The aim is to find the pressure at which GePbB2C (Ima2) has a density of 7.06 g/cm³ within 0.07 g/cm³, using MACE-MPA-0 calculations in MACE 0.3.16. Runs are available only at 0, 3, 6, 9 and 12 GPa.

A first calculation at 12 GPa yields 7.75 g/cm³. The result so far is too high. Since pressure raises the density, the next run uses 9 GPa, which gives 7.52 g/cm³. A linear estimate from the last two runs puts the target near 3.0 GPa. The closest setting available is 3 GPa, and it yields 6.92 g/cm³. The results at 3 GPa and 9 GPa lie on either side of the target. The run at 6 GPa in between gives 7.26 g/cm³. Between the adjacent settings 3 GPa and 6 GPa the result crosses 7.06 g/cm³, yet neither run is within the tolerance. Of the two, 3 GPa is closer, giving 6.92 g/cm³. A linear estimate puts the crossing at about 4.2 GPa.